Problem: which of 10 crystals that contain aluminium has a mean nearest-neighbour distance of 2.464 Å, within 0.030 Å? The mean nearest-neighbour distance is calculated with MS2 in GPAW 26.7.0, one candidate at a time.

For all candidates, the mean atomic mass is given below:

| candidate | mean atomic mass (u) |
|---|---|
| Al2Ga3InP3N3 (P31m) | 43 |
| AlAs (zinc blende) | 51 |
| AlN (zinc blende) | 20 |
| AlGaCdTe4 (I-4) | 103 |
| Al2SbAs (P3m1) | 63 |
| GaAl3As4 (P-43m) | 56 |
| LiAlSn (half-Heusler) | 51 |
| HfAl (Cmcm) | 103 |
| AlSb (zinc blende) | 74 |
| AlP (zinc blende) | 29 |

Earlier results for crystals that contain aluminium show that those with a higher mean atomic mass mostly have a larger mean nearest-neighbour distance. This guides the choice of the next candidate.

For AlN, the first candidate, the calculation gives 1.896 Å.

To bring the value up, AlSb is taken next, since its mean atomic mass is higher (74 u). The result is 2.669 Å.

A straight line through the last two results puts the target at a mean atomic mass of about 60 u. Of the crystals left, Al2SbAs comes nearest (63 u) and gives 2.521 Å.

From the last two results, a linear estimate points to a mean atomic mass of about 59 u. Of the remaining crystals, GaAl3As4, at 56 u, is nearest. It gives 2.460 Å.

After four runs, GaAl3As4 gives 2.460 Å and so meets the target of 2.464 Å.